Which of 9 crystals of three elements has a formation energy of -1.0549 eV/atom, within 0.0900 eV/atom? Candidates are calculated one at a time with PBEsol in ABINIT. Each candidate's volume per atom, as obtained in earlier calculations, is given here.

<table>
<tr><th>candidate</th><th>volume per atom (Å³)</th></tr>
<tr><td>Al6MoO12 (R-3)</td><td>9.0</td></tr>
<tr><td>TaNbP2 (Pc)</td><td>15.5</td></tr>
<tr><td>AlGa2N3 (P3m1)</td><td>11.1</td></tr>
<tr><td>Al2AsP (Pmm2)</td><td>21.7</td></tr>
<tr><td>AlInO3 (R3c)</td><td>10.2</td></tr>
<tr><td>ZrTi3N4 (P4/mmm)</td><td>10.0</td></tr>
<tr><td>YAlO3 (R-3c)</td><td>10.0</td></tr>
<tr><td>InCuTe2 (P-4m2)</td><td>29.7</td></tr>
<tr><td>KClO3 (P2_1/m)</td><td>17.3</td></tr>
</table>

In earlier results on crystals of three elements, volumes per atom and formation energies mostly rise together, a larger volume per atom going with a higher formation energy. The search relies on this. Run 1: ZrTi3N4, giving -1.9140 eV/atom. Too low. A candidate with a larger volume per atom is next, TaNbP2 (15.5 Å³), which gives -1.0677 eV/atom. The search stops here, since this crystal matches -1.0549 eV/atom.